Picking one of the crystals of two elements by its reflectance at 589 nm

Here we ask which of 9 crystals of two elements comes within 1 % of a reflectance at 589 nm of 8 %. Calculations with mBJ in VASP are run for one candidate after another. Before these calculations, all structures were relaxed with HSE06.

From earlier calculations, we already know the band gap of each candidate. The table below lists these values.

```
candidate           band gap (eV)
BeS (P4_2/mnm)              4.507
BP (zinc blende)            2.061
BAs (zinc blende)           1.749
BeO (P4_2/mnm)              9.378
MgSe (zinc blende)          4.024
SiC (P3m1)                  2.713
SiC (zinc blende)           2.339
Ta2O5 (C2/m)                4.643
FeSi (P2_13)                0.374
```

We can use what earlier results tell us about crystals of two elements. In these, the ones with a larger band gap mostly have a lower reflectance at 589 nm, and this steers the search.

1. We begin with FeSi, which gives 51 %.
2. The result is above the target. We therefore move to a larger band gap and try Ta2O5 (4.643 eV), which gives 8 %.

This is the crystal we were looking for.